At which biaxial strain in the (001) plane does GeO2 (rutile) have a lattice thermal conductivity at 300 K of 33 W/(m K)? Tolerance 1 W/(m K). Runs use PBEsol in Quantum ESPRESSO. The available settings are -1.6, -0.8, 0, +0.8 and +1.6 %. Nothing in between can be run.

First calculation at 0 % gives 40 W/(m K). Over the target. A second setting is needed, +1.6 %. Result is 33 W/(m K). Close enough to 33 W/(m K). Search done after two runs.